This record follows a search through 11 iridium-doped crystals that contain cobalt for a change in volume per atom of 1.73 %, within 0.04 %. Each candidate is calculated in turn with r2SCAN, using the unnamed code. For each candidate, the distance to the site's neighbours from earlier calculations is as follows.

```
candidate    crystal structure                      defect  mean distance to neighbours (Å)
AlFeCo2                Heusler  Ir-doped, cell of 32 atoms                             2.52
GaFeCo2                Heusler  Ir-doped, cell of 32 atoms                             2.53
La2MgCoO6                  R-3  Ir-doped, cell of 40 atoms                             1.94
TaCo2              cubic Laves  Ir-doped, cell of 24 atoms                             2.47
FeCo2Si                Heusler  Ir-doped, cell of 32 atoms                             2.50
TiCo2              cubic Laves  Ir-doped, cell of 24 atoms                             2.41
AlCo2Si2                 P-3m1  Ir-doped, cell of 45 atoms                             2.53
Hf4Co7Ge6                Im-3m  Ir-doped, cell of 34 atoms                             2.54
Co                         hcp  Ir-doped, cell of 36 atoms                             2.52
TaAlCo2                Heusler  Ir-doped, cell of 32 atoms                             2.63
Al6CoRh2Ru3               Cmmm  Ir-doped, cell of 48 atoms                             2.60
```

The choice is guided by what earlier results show for iridium-doped crystals that contain cobalt: where the distance to the site's neighbours is larger, the change in volume per atom is mostly smaller.

We start with Ir-doped TiCo2. Its change in volume per atom is 2.07 %. The result lies above the target, so the search moves to a larger distance to the site's neighbours. Ir-doped Hf4Co7Ge6, at 2.54 Å, gives 0.94 %. A straight line through the last two results puts the target at a distance to the site's neighbours of about 2.45 Å. Of the remaining candidates, Ir-doped TaCo2 comes nearest (2.47 Å), and it gives 1.72 %. This crystal meets the target of 1.73 %, and the search stops after three runs.